Among 9 crystals of space group P6_3mc that contain oxygen, one with a band gap of 0.9 eV is sought. The tolerance is 0.2 eV. Calculations use PBEsol in VASP and cover one candidate per run. Known values of the mean nearest-neighbour distance from earlier calculations are listed for all candidates.

| candidate | mean nearest-neighbour distance (Å) |
|---|---|
| HfSiO4 | 1.68 |
| RePbO3 | 2.06 |
| CdO | 2.20 |
| CdCo2O3 | 1.96 |
| SiGe6O8 | 1.82 |
| Mg2Pt3O8 | 2.00 |
| Zn2Sn3O8 | 2.03 |
| TiSiO4 | 1.66 |
| CaInAsO | 2.29 |

Earlier results for crystals of space group P6_3mc that contain oxygen show a trend. Those with a larger mean nearest-neighbour distance mostly have a smaller band gap. This guides the choice of candidates.

The search starts with SiGe6O8. The calculated band gap is 2.6 eV. Since the value is too high, Mg2Pt3O8 follows. Its mean nearest-neighbour distance of 2.00 Å is larger. The calculation gives 1.1 eV. Its value meets the target of 0.9 eV within the tolerance. The search stops with this crystal.